**Finding the share of Ta replaced by Nb that gives TaNO (C2/m) a target density**

The task is to find the share of Ta replaced by Nb that gives TaNO (C2/m) a density of 6.629 g/cm³, to within 0.400 g/cm³. The runs use PBE in VASP. Calculations are available only at the following settings: 0, 25, 75 and 100 %.

The first run, at 25 %, gives 7.616 g/cm³. Since the result is too high and one run cannot tell the direction, a second run follows at 100 %. It gives 4.959 g/cm³. The last two runs, joined by a straight line, point to about 53 %. The run at 75 %, the nearest setting, gives 5.851 g/cm³. No setting meets the tolerance. The target of 6.629 g/cm³ lies between the results for the neighbouring settings 25 % and 75 %, but neither is close enough. The nearer one is 75 %, with 5.851 g/cm³. A straight line between the two results reaches the target at about 53 %.